## The minimum direct gap of SiO2 (P6_222) as a function of strain along [0001] under uniaxial stress

At what strain along [0001] under uniaxial stress would the minimum direct gap of SiO2 (P6_222) reach 6.501 eV, within 0.005 eV? Calculations with optB88-vdW in CP2K 2026.2 were used to find out. Only a fixed set of settings was available for the simulations: -1.6, -0.8, 0, +0.8 and +1.6 %.

A first calculation at 0 % yielded 6.477 eV. The first value was too low. Without knowing which way to move, we ran a second calculation at +0.8 %, which gave 6.425 eV. Moving away from the target prompted a turn to -0.8 %, giving 6.499 eV. That was close enough to 6.501 eV, and the search ended after three runs.